### Matching a wanted minimum direct gap within crystals of space group P3m1

Which of 12 crystals of space group P3m1 has a minimum direct gap of 1.248 eV, within 0.090 eV? We answer this one candidate at a time. Each calculation uses r2SCAN in VASP 6.6.1. The structures used here come from a relaxation with PBE. We already know the mean atomic mass of every candidate. The table lists these values.

```
candidate,mean atomic mass (u)
Ga3AlN4,36.52
SrLiLaTi3O9,34.74
YAgSe2,88.68
MgCd5Se3S3,76.62
Hg2PbSeS2,125.25
Si5SnC6,27.60
ZnBeO2,26.60
Mg2Cd4TeS5,65.51
Zn2TeSe,84.33
Al2SbAs,62.66
ZnCdHgTe3,126.86
SiGe5,65.21
```

Among crystals of space group P3m1, a higher mean atomic mass mostly goes with a smaller minimum direct gap. Earlier results show this. We use it to pick the next candidate.

We start with ZnBeO2. The result is 2.673 eV. The result lies above the target. So we move to a higher mean atomic mass. MgCd5Se3S3, with 76.62 u, gives 1.292 eV. This crystal fits. The search is complete after two runs.